**Finding a target density of states near the Fermi level among films that contain antimony**

We are looking for a crystal among 9 films that contain antimony whose density of states near the Fermi level is 0.478 states/eV per atom, give or take 0.020 states/eV per atom. Each candidate is calculated separately with PBEsol in GPAW. We start from the mean nearest-neighbour distance of each candidate, which earlier calculations provide. The table shows the values.

```
candidate       crystal structure                     film  mean nearest-neighbour distance (Å)
TiFeSb(110)          half-Heusler                    4.2 Å                                 2.20
Cu3Sb2(111)                     –  10 Å, Sb at the surface                                 2.52
GeSb(001)               rock salt                   11.4 Å                                 2.74
Mn2Sb(100)                 P4/nmm                    3.9 Å                                 2.62
MnSb(10-10)                     –  10 Å, Sb at the surface                                 2.66
InSb(100)                       –   8 Å, Sb at the surface                                 3.00
SrNi2SbAs(101)                  –   8 Å, Sb at the surface                                 2.47
Ga2SnSb3(001)                   –   9 Å, Ga at the surface                                 2.86
MgGeSb2(11-20)               P3m1                    6.6 Å                                 2.65
```

The choice is guided by what earlier results show for films that contain antimony: where the mean nearest-neighbour distance is larger, the density of states near the Fermi level is mostly lower.

Our first candidate, TiFeSb(110), gives a density of states near the Fermi level of 0.852 states/eV per atom.

That is too high, so we move to a crystal with a larger mean nearest-neighbour distance: MgGeSb2(11-20), at 2.65 Å. It gives 0.743 states/eV per atom.

The value is above the target, so we go to a larger mean nearest-neighbour distance. InSb(100), with 3.00 Å, gives 0.467 states/eV per atom.

Its value is close enough to 0.478 states/eV per atom, which makes it the crystal we wanted. The search took three runs.